**Looking through point defects in crystals that contain aluminium for the target substitution energy**

Which of 14 point defects in crystals that contain aluminium reaches a substitution energy of 1.7 eV, within 0.2 eV? We compute candidates one by one using PET-OMat-S in UPET 0.3.1. Earlier calculations give the change in volume per atom for each candidate, listed in the table below.

| candidate | crystal structure | defect | change in volume (%) |
|---|---|---|---|
| Al2GaInN4 | P-42m | Sn-doped, cell of 32 atoms | −0.23 |
| AlCu | C2/m | Ni-doped, cell of 30 atoms | −0.62 |
| LaY2AlO6 | R3 | Bi-doped, cell of 30 atoms | 0.88 |
| Al5InSb6 | Pm | Sn-doped, cell of 24 atoms | 0.17 |
| MnAlFe2 | Heusler | Mo-doped, cell of 32 atoms | 2.21 |
| AlGaIn2As4 | I-4 | Si-doped, cell of 32 atoms | −0.15 |
| Li2AlGaO4 | C2/m | Cd-doped, cell of 32 atoms | 4.28 |
| AlSb | zinc blende | Ga-doped, cell of 32 atoms | −0.02 |
| ThAl8Pd4 | I4/mmm | Fe-doped, cell of 26 atoms | −1.36 |
| Al2CuPt | P4mm | Au-doped, cell of 32 atoms | 0.71 |
| AlGaAg2Se4 | I-4 | Sn-doped, cell of 32 atoms | 2.33 |
| BaAl4 | I4/mmm | Si-doped, +1.5% biaxial strain in the (001) plane, cell of 25 atoms | −0.97 |
| Nb2AlC | R-3m | B-doped, cell of 28 atoms | 0.54 |
| AlGaCu2Se4 | I-4 | Sb-doped, cell of 32 atoms | 1.54 |

Earlier results for point defects in crystals that contain aluminium show that those with a larger change in volume per atom mostly have a higher substitution energy. This guides the choice of candidates.

We start with Ga-doped AlSb and get 0.0 eV.

That is too low, so we move to a crystal with a larger change in volume per atom: Sb-doped AlGaCu2Se4, at 1.54 %. It gives 1.7 eV.

We stop at Sb-doped AlGaCu2Se4, whose value of 1.7 eV meets the target. The search takes two runs.